The target is a mean nearest-neighbour distance of 2.2870 Å for Co3RuSi8 (Cmmm), with a tolerance of 0.0020 Å. Runs with PBEsol in VASP 6.6.1 are made at different values of the biaxial strain in the (001) plane until it is met. The accessible settings are limited to -2.25, -1.5, -0.75 and 0 %.

Starting at 0 %, the calculation returns 2.3054 Å. So far the value is too high. The relevant fact is that stretching a crystal usually moves its atoms apart. Accordingly, -1.5 % is tried next. Its result is 2.2929 Å. Fitting a straight line through the last two runs suggests about -2.21 %. At -2.25 %, the nearest available setting, the value is 2.2825 Å. Between -2.25 % and -1.5 % there is no further setting to try. The target of 2.2870 Å lies between their results, yet both miss the tolerance. The nearer result, 2.2825 Å, belongs to -2.25 %. A linear estimate puts the crossing at about -1.93 %.

The complete sequence of runs is given in the table that follows.

\begin{tabular}{lr}
\hline
strain (\%) & mean nearest-neighbour distance (Å) \\
\hline
0 & 2.3054 \\
-1.5 & 2.2929 \\
-2.25 & 2.2825 \\
\hline
\end{tabular}